## The band gap of crystals of space group Pm that contain nitrogen and a search for a set value

Which of 9 crystals of space group Pm that contain nitrogen has a band gap of 1.7 eV, within 0.1 eV? The band gap is calculated with AM05 in Quantum ESPRESSO, one candidate at a time. The geometries are those obtained by relaxing each crystal with PBE. For all candidates, the mean atomic mass is known in advance:

<table>
<tr><th>candidate</th><th>mean atomic mass (u)</th></tr>
<tr><td>Si2Ge3SnN8</td><td>36.06</td></tr>
<tr><td>Si2GeSn3N8</td><td>42.64</td></tr>
<tr><td>Zr2Si2GeSnN8</td><td>38.72</td></tr>
<tr><td>Ge3P2N2</td><td>43.98</td></tr>
<tr><td>Zr3Si2GeN8</td><td>36.75</td></tr>
<tr><td>Al2InBN4</td><td>29.45</td></tr>
<tr><td>Pb3P2N2</td><td>101.65</td></tr>
<tr><td>Al2GaBN4</td><td>23.82</td></tr>
<tr><td>ZrSi2GeSn2N8</td><td>40.68</td></tr>
</table>

The choice of candidate rests on a trend from earlier results for crystals of space group Pm that contain nitrogen. Those with a higher mean atomic mass mostly show a smaller band gap.

1. We start with Al2GaBN4 and obtain 3.5 eV.
2. Too high, so we move to a higher mean atomic mass. For Ge3P2N2, with 43.98 u, the result is 0.0 eV.
3. A straight line through the last two points reaches the target at a mean atomic mass near 34.19 u. Closest among the rest is Si2Ge3SnN8, with 36.06 u, giving 1.9 eV.
4. Linear estimate for the mean atomic mass: about 36.89 u. The nearest remaining candidate, Zr3Si2GeN8 at 36.75 u, gives 1.8 eV.

This is the crystal sought. It was found after four runs.